The effective hole mass of 13 crystals of three elements is calculated one candidate at a time, with PBE in GPAW 26.7.0, until one reaches 0.776 mₑ within 0.060 mₑ. Earlier calculations give the minimum direct gap for each candidate, as follows.

```json
[
  {"candidate": "HfZnP2 (R3m)", "minimum direct gap (eV)": 1.526},
  {"candidate": "Al3Sb2As (P-4m2)", "minimum direct gap (eV)": 0.760},
  {"candidate": "AlGaO3 (R3m)", "minimum direct gap (eV)": 2.703},
  {"candidate": "ZrCoSb (half-Heusler)", "minimum direct gap (eV)": 1.756},
  {"candidate": "AlIn4P5 (I-4)", "minimum direct gap (eV)": 0.919},
  {"candidate": "Al8AsP7 (R3)", "minimum direct gap (eV)": 0.904},
  {"candidate": "RbPbBr3 (cubic perovskite)", "minimum direct gap (eV)": 1.695},
  {"candidate": "PbTiO3 (cubic perovskite)", "minimum direct gap (eV)": 1.645},
  {"candidate": "LiBS2 (I-42d)", "minimum direct gap (eV)": 2.518},
  {"candidate": "ZnSiO3 (Ibam)", "minimum direct gap (eV)": 3.550},
  {"candidate": "B3BiO6 (C2)", "minimum direct gap (eV)": 4.273},
  {"candidate": "PtSnSe4 (Imma)", "minimum direct gap (eV)": 0.419},
  {"candidate": "Ga2CdS4 (I-4)", "minimum direct gap (eV)": 2.062}
]
```

For crystals of three elements, earlier results link a larger minimum direct gap to a larger effective hole mass in most cases. The choice follows this rule.

The first candidate is B3BiO6, with an effective hole mass of 1.699 mₑ.

This is too high, so the next candidate has a smaller minimum direct gap: LiBS2, with 2.518 eV. It gives 0.498 mₑ.

Following a linear estimate, the target should lie at a minimum direct gap of about 2.924 eV. No remaining crystal is closer to this than AlGaO3, at 2.703 eV. Its result is 0.751 mₑ.

This is within the tolerance, and the search stops at this crystal after three runs.